### A target minimum direct gap among crystals of three elements

Among 10 crystals of three elements, we look for one with a minimum direct gap of 0.64 eV, within 0.09 eV. Each candidate is calculated in turn, using PBEsol in the unnamed code. We already have the mean nearest-neighbour distance for each candidate from previous calculations:

| candidate | mean nearest-neighbour distance (Å) |
|---|---|
| MgTiO3 (C2/m) | 1.89 |
| Ba2PbAs2 (Cmc2_1) | 2.98 |
| Lu4S5O (C2) | 2.43 |
| NaBiS2 (I4_1/amd) | 2.80 |
| Ge2Bi2Te5 (Cm) | 2.87 |
| Si7SnC8 (Pm) | 1.89 |
| ZnAl2O4 (spinel) | 1.92 |
| ThSeO (P4/nmm) | 2.62 |
| AgGaS2 (R3m) | 2.42 |
| Ca2MgTe3 (Cc) | 2.87 |

We choose with a rule drawn from earlier results for crystals of three elements: a larger mean nearest-neighbour distance mostly means a smaller minimum direct gap.

We calculate ZnAl2O4 first and obtain 3.98 eV. That is too high, so next we take a crystal with a larger mean nearest-neighbour distance: Ba2PbAs2, whose mean nearest-neighbour distance is 2.98 Å. It gives 0.59 eV. The search is therefore over: this crystal meets the requirement.